Among 12 films with (010) faces, we look for one with an ionisation energy of 6.1 eV, within 0.1 eV. The ionisation energy is calculated with LDA using GPAW 26.7.0, for one candidate after another. Before these calculations, the structures had been relaxed with another method, PBE.

We begin with what is already known. Earlier calculations provide the band gap for every candidate, and these values are collected here.

```
candidate       crystal structure                    film  band gap (eV)
GeSnO4(010)                Pmn2_1                   9.3 Å           1.35
ZnCdHgTe3(010)               Imm2                   9.2 Å           0.96
Pb2O3(010)                 P2_1/c                  11.5 Å           0.78
LiBC5(010)                      –  12 Å, C at the surface           0.25
BiSeCl(010)                  Pnma                   4.2 Å           2.20
SiGe(010)                    Amm2         5.9 Å, H-capped           1.31
ZrO2(010)                       –  10 Å, O at the surface           3.04
Al4As3F3(010)                  Cm                   7.9 Å           1.76
HfO2(010)                  Pca2_1                  15.1 Å           3.40
Nb2Se3(010)                P2_1/m                   5.2 Å           0.29
TiO2(010)                    Pbca                  13.9 Å           2.07
Si2GeN4(010)               P2_1/m                   7.5 Å           0.89
```

The choice is guided by earlier results for films with (010) faces. In these, a larger band gap mostly comes with a higher ionisation energy.

For the first candidate, ZrO2(010), the ionisation energy is 7.4 eV. This is too high, so a crystal with a smaller band gap comes next: TiO2(010), with 2.07 eV. It gives 8.1 eV. With TiO2(010), the value moved away from the target rather than towards it. The band gap alone does not decide the outcome, so the search goes on. For Nb2Se3(010), chosen for its smaller band gap of 0.29 eV after a result that was too high, the calculation gives 5.0 eV. Joining the last two results with a straight line points to a band gap near 0.92 eV. The closest remaining candidate is Si2GeN4(010), at 0.89 eV, which yields 6.1 eV. Si2GeN4(010) meets the target with 6.1 eV. The search took four runs.